# Finding a crystal with a set band gap among crystals of space group P1 that contain oxygen

This search covers 8 crystals of space group P1 that contain oxygen and looks for a band gap of 3.9 eV within 0.1 eV, using PBEsol as implemented in Quantum ESPRESSO for one candidate after another. For each candidate, the formation energy is known from earlier calculations and is given in the following table.

| candidate | formation energy (eV/atom) |
|---|---|
| ZrHf3O8 | -3.607 |
| SiGeSO3 | -1.788 |
| Zr3HfO8 | -3.557 |
| Sc2TeSeO | -1.990 |
| Nb4AsP3O16 | -2.154 |
| Na2Ga2Si3GeO12 | -2.360 |
| SiGeSnO6 | -1.966 |
| Ba4Si3GeO12 | -2.861 |

Among crystals of space group P1 that contain oxygen, a higher formation energy mostly goes with a smaller band gap, according to earlier results. This tells us where to look first.

1. The first candidate is Zr3HfO8. Its band gap comes out as 3.6 eV.
2. Too low. The next candidate is ZrHf3O8, with a lower formation energy of -3.607 eV/atom, and it gives 3.8 eV.

That is within the tolerance, so this is the crystal we were looking for.